Searching crystals of space group R-3m for a target minimum direct gap

Which of 11 crystals of space group R-3m has a minimum direct gap of 1.7 eV, within 0.2 eV? Candidates are calculated one at a time with HSE06@PBE using GPAW. The input structures had been relaxed with LDA. The mean atomic masses of all candidates are known in advance. They are shown below.

```
candidate  mean atomic mass (u)
NaAlO2                     20.5
NaBiF4                     51.3
SiC                        20.0
RbKGe2O3                   45.4
NaLaO2                     48.5
SrZrN2                     51.7
NaGaF4                     28.1
RbKSn2O3                   58.6
SrCaS2                     48.0
RbKPb2O3                   83.9
LiAlSe2                    48.0
```

Earlier results for crystals of space group R-3m show a trend. Those with a higher mean atomic mass mostly have a smaller minimum direct gap. This trend guides the choice of candidates.

First, SrCaS2 is calculated. It gives 4.1 eV.

The value is too high. The next crystal, RbKSn2O3, has a higher mean atomic mass of 58.6 u. The result is 1.5 eV.

This matches the target of 1.7 eV within the tolerance. The search ends with this crystal.